We want to find the biaxial strain in the (0001) plane at which In2CS (R3m) has a density of 5.45 g/cm³, give or take 0.02 g/cm³. To find it, we run PBEsol in VASP 6.6.1. We can only run the calculation at a fixed set of settings, namely -2, -1, 0, +1 and +2 %.

At 0 %, the first calculation comes out at 5.51 g/cm³. The value so far is too high. We know that stretching a crystal usually lowers its density, so the next setting should lie on the side that corrects this. That points to +1 %, which gives 5.44 g/cm³. That meets the target of 5.45 g/cm³ within the tolerance. The search took two runs in total.